Among 8 crystals that contain lead, we look for one with a band gap within 0.10 eV of 0.68 eV. Calculations with r2SCAN in the unnamed code are run for one candidate at a time.

Earlier calculations give the shortest interatomic distance of each candidate, as listed in the table below.

```
candidate         structure  shortest distance (Å)
PbS                P6_3/mmc                   2.89
PbS               rock salt                   2.99
PbZrO3                 Amm2                   2.02
PbSe              rock salt                   3.09
PbTiO3                 P4mm                   1.74
PbTe              rock salt                   3.27
PbF2               fluorite                   2.56
PbTiO3     cubic perovskite                   1.97
```

Earlier results for crystals that contain lead show that those with a larger shortest interatomic distance mostly have a smaller band gap. This guides the choice.

Our first choice is PbZrO3, and its band gap is 3.12 eV. The result is above the target. We therefore turn to a crystal with a larger shortest interatomic distance, namely PbS (rock salt) (2.99 Å), and obtain 0.69 eV. The search is therefore complete after two runs, and this crystal is the answer.